We're searching for the biaxial strain in the (001) plane that gives HfO2 (I4_1/amd) a strain normal to the plane of 1.27 %, plus or minus 0.10 %, by running MACE-MPA-0+D3(BJ) in MACE 0.3.16 at several settings. We can only run the calculation at a fixed set of settings, namely -1, -0.5, +0.5 and +1 %.

Starting at -0.5 %, the result is 0.60 %.

The current value is too low. It is known that a crystal that is stretched in a plane usually gets thinner across it. Following that, the next setting is -1 %, with a result of 1.23 %.

So the result falls within the tolerance, and the search is finished after two runs.